For AgInTe2 (I-42d), the share of In replaced by Al giving a lattice parameter c of 12.75 Å, with a tolerance of 0.04 Å, was searched for. The calculations were carried out at the r2SCAN level using VASP. No runs can be carried out except at 0, 25, 50, 75 and 100 %.

A first calculation was made at 0 %, yielding 12.82 Å. A value above the target was obtained in the first run, which used a setting at one end of the range. The search is therefore continued on the one remaining side, with 25 %. The result is 12.64 Å. Between 0 % and 25 %, which are neighbours among the available settings, the target of 12.75 Å is passed, but neither of their results falls within the tolerance. The result closest to the target is that of 0 %, with 12.82 Å. By a straight line between the two results, the target would be reached at about 10 %.